### Finding a target volume per atom among crystals of three elements

Which of 12 crystals of three elements has a volume per atom of 13.93 Å³, within 0.90 Å³? The volume per atom is calculated with revPBE+D3(BJ) in SIESTA 5.4.2, one candidate at a time.

The mean atomic mass of each candidate is already known and is listed below.

| candidate | mean atomic mass (u) |
|---|---|
| In2SbP (P-4m2) | 96 |
| ZnSiN2 (R3m) | 30 |
| Na3Ag2F5 (R-3m) | 38 |
| Mg4As2Se (P-6m2) | 47 |
| Cd2SeS (Cm) | 84 |
| Cd3Se2S (I-4m2) | 88 |
| Mg3CdS4 (P-43m) | 39 |
| Al2SeS (P-3m1) | 41 |
| SnSeS (P3m1) | 77 |
| Rb2ICl (P4/mmm) | 83 |
| Mg3ZnO4 (P4/mmm) | 25 |
| GaInSb2 (R3m) | 107 |

Among crystals of three elements, a higher mean atomic mass has mostly gone with a larger volume per atom in earlier results. The search uses this to pick candidates.

1. The search begins with Mg4As2Se, whose volume per atom is 26.94 Å³.
2. That is above the target, so the next candidate has a lower mean atomic mass: Mg3ZnO4, at 25 u. It gives 9.48 Å³.
3. A straight line through the last two results puts the target at a mean atomic mass of about 31 u. Of the crystals left, ZnSiN2 comes nearest, at 30 u, and gives 10.42 Å³.
4. The linear estimate from the last two results is a mean atomic mass of about 49 u. The closest remaining candidate is Al2SeS (41 u). It gives 22.38 Å³.
5. From the last two results, a straight line meets the target at a mean atomic mass of roughly 33 u. Among those left, Na3Ag2F5 is nearest with 38 u, and its result is 13.70 Å³.

The result is within the tolerance. This is the crystal we were searching for.